We look for a crystal among 11 crystals of three elements with a density of states near the Fermi level of 0.379 states/eV per atom. A deviation of up to 0.030 states/eV per atom is accepted. Each candidate is calculated separately with Quantum ESPRESSO at the r2SCAN level. All calculations start from structures relaxed with PBEsol.

We list the mean atomic mass of each candidate, which is already known.

| candidate | structure | mean atomic mass (u) |
|---|---|---|
| MnFe6Co | Pmm2 | 56.1 |
| MnNi6Pt | P4/mmm | 75.3 |
| VMoN2 | P-3m1 | 43.7 |
| ScNiO3 | P4mm | 30.3 |
| Zr2TaC | P6_3/mmc | 93.9 |
| RuWN2 | P6_3/mmc | 78.2 |
| MnFeCo2 | P2/m | 57.2 |
| AgAuPt2 | Pmm2 | 173.8 |
| CuAuO2 | P-3m1 | 73.1 |
| ZrNbC2 | P4/mmm | 52.0 |
| VMo2S4 | C2/m | 53.0 |

The choice is guided by earlier results for crystals of three elements. They show that a higher mean atomic mass mostly comes with a higher density of states near the Fermi level. For MnFe6Co, the first candidate, we get 1.144 states/eV per atom. Too high. We move to a lower mean atomic mass and try ScNiO3 (30.3 u). The result is 0.294 states/eV per atom. Drawing a straight line through the last two results gives a mean atomic mass of about 32.9 u. We pick VMoN2, whose mean atomic mass of 43.7 u is closest. It gives 0.461 states/eV per atom. Result: no match found. The search rule and the data so far put the mean atomic mass of the wanted crystal between 30.3 u and 43.7 u. Every remaining candidate falls outside that range. Closest result: VMoN2, 0.461 states/eV per atom.